The band gap of In5As2P3 (R3m) should come to 1.037 eV, within 0.020 eV. I search over the pressure, with r2SCAN+rVV10 in VASP 6.6.1. I relaxed all crystal structures with PBEsol before these calculations. Runs are possible at 0, 1.5, 3 and 6 GPa only.

I start at 0 GPa. It gives 0.594 eV. I started at one end of the available settings and the value was too low. Every remaining setting lies on one side. With 1.5 GPa the value is 0.719 eV. A straight line through the last two runs reaches the target at about 5.3 GPa. The nearest setting available is 6 GPa, which gives 1.030 eV. That meets the target of 1.037 eV, and I end the search.